The density of crystals that contain silicon: a targeted search

The target is a density of 1.7 g/cm³, within 0.1 g/cm³, among 9 crystals that contain silicon. The density is obtained for one candidate at a time from Tersoff calculations in LAMMPS.

Prior to the search, the mean atomic mass of each candidate is known. These values are given below.

| candidate | mean atomic mass (u) |
|---|---|
| SiGe9 (I-4m2) | 68.18 |
| Si2C (C2/m) | 22.73 |
| Si5C3 (Cm) | 22.06 |
| Si2C (P3m1) | 22.73 |
| Si3Ge (C2/m) | 39.22 |
| Si5Ge9 (R3m) | 56.72 |
| SiO2 (Ima2) | 20.03 |
| SiO2 (Imma) | 20.03 |
| SiGe7 (P-4m2) | 67.06 |

The choice is guided by earlier results for crystals that contain silicon, in which those with a higher mean atomic mass mostly also have a higher density.

Starting with Si5C3, the calculation gives a density of 2.9 g/cm³.

The result lies above the target. Moving to a lower mean atomic mass, the next candidate is SiO2 (Ima2), at 20.03 u, and it gives 1.8 g/cm³.

This identifies the crystal sought, after two runs.